Goal: among 10 films with (11-20) faces that contain arsenic, one with an ionisation energy of 3.81 eV, within 0.04 eV. The ionisation energy is calculated per candidate with r2SCAN in VASP 6.6.1. The table below lists the band gap of each candidate from earlier calculations.

\begin{tabular}{lrrr}
\hline
candidate & crystal structure & film & band gap (eV) \\
\hline
Ga3In2SbAs4(11-20) & R3m & 4.2 Å & 1.7 \\
Al2GaIn2As5(11-20) & R3m & 6.2 Å & 0.7 \\
ZnAlAsSe(11-20) & R3m & 6.0 Å & 1.4 \\
SrCuAs(11-20) & P6\_3/mmc & 6.3 Å & 0.5 \\
Al4SbAs2P(11-20) & P3m1 & 6.1 Å & 1.0 \\
Ga3InSb2As2(11-20) & P3m1 & 4.3 Å & 1.7 \\
LuZnCuAs2(11-20) & P3m1 & 4.0 Å & 1.4 \\
SbAs(11-20) & R3m & 6.1 Å & 0.5 \\
AlInAsP(11-20) & P3m1 & 6.2 Å & 1.4 \\
AlAs(11-20) & wurtzite & 14.0 Å & 1.8 \\
\hline
\end{tabular}

Earlier results for films with (11-20) faces that contain arsenic suggest a rule. Those with a larger band gap mostly show a higher ionisation energy, and this steers the choice.

1. The first candidate is Al2GaIn2As5(11-20). Its ionisation energy comes out as 5.39 eV.
2. The result exceeds the target. We pick a crystal with a smaller band gap, SrCuAs(11-20) at 0.5 eV, and obtain 3.82 eV.

The search ends with this crystal, which meets the target after two runs.